# Finding a crystal with a chosen minimum direct gap among crystals that contain arsenic

This section describes a search over 10 crystals that contain arsenic. The target is a minimum direct gap of 1.954 eV, with a tolerance of 0.080 eV, and each minimum direct gap is computed with PBEsol in Quantum ESPRESSO, one candidate at a time. Structural relaxation was done beforehand with PBE.

Each candidate's mean atomic mass is already available and is shown in the table.

| candidate | structure | mean atomic mass (u) |
|---|---|---|
| CaMgAsBr | Pmm2 | 55 |
| Al2Ga4As3P3 | P3m1 | 54 |
| AlGaInAs3 | Cm | 73 |
| Li2TaAsO6 | R3 | 37 |
| Al5Ga2As5P2 | R3m | 51 |
| AlB4SbAs4 | Cm | 49 |
| AlAs | zinc blende | 51 |
| AlGa5As6 | P3m1 | 69 |
| TaNb2AsO10 | Pm | 43 |
| Al4AsP3 | R3m | 34 |

In crystals that contain arsenic, as earlier results show, the minimum direct gap mostly decreases as the mean atomic mass becomes higher. This served as our guide in the search. The search begins with CaMgAsBr. Its minimum direct gap is 1.180 eV. To bring the value up, we take TaNb2AsO10, which has a lower mean atomic mass (43 u). This gives 2.002 eV. This crystal therefore meets the requirement, which completes the search after two runs.